Search among crystals of space group R3 that contain oxygen for a given longitudinal speed of sound

Using PET-OMat-S in UPET 0.3.1, the longitudinal speed of sound is calculated for candidates from 13 crystals of space group R3 that contain oxygen in turn until one lies within 0.1 km/s of 7.2 km/s.

Each candidate's mean atomic mass is known beforehand and is given in the table below.

| candidate | mean atomic mass (u) |
|---|---|
| MgCdGePbO6 | 51.25 |
| ZrMn2SnO6 | 41.58 |
| TiFe2PbO6 | 46.28 |
| FeRuSb2O6 | 49.64 |
| HfFe2PbO6 | 59.34 |
| ZrFe2PbO6 | 50.61 |
| ZrTi2MnO6 | 33.79 |
| NbVAg2O6 | 45.56 |
| AlNi2SbO6 | 36.21 |
| Fe3SeO6 | 34.25 |
| LaTi2SbO6 | 45.24 |
| Mg2TiGeO6 | 26.51 |
| ScGaBi2O6 | 62.86 |

The candidates are crystals of space group R3 that contain oxygen. For such crystals of space group R3 that contain oxygen, earlier results link a higher mean atomic mass with a lower longitudinal speed of sound in most cases. The choice relies on this link. Starting with FeRuSb2O6, the result is 3.3 km/s. Below target. Next is Mg2TiGeO6, chosen for its lower mean atomic mass (26.51 u), with the result 8.0 km/s. Fitting a straight line to the last two points gives a target mean atomic mass near 30.45 u. ZrTi2MnO6, with 33.79 u, is the nearest candidate left and gives 7.2 km/s. This crystal meets the target, which ends the search.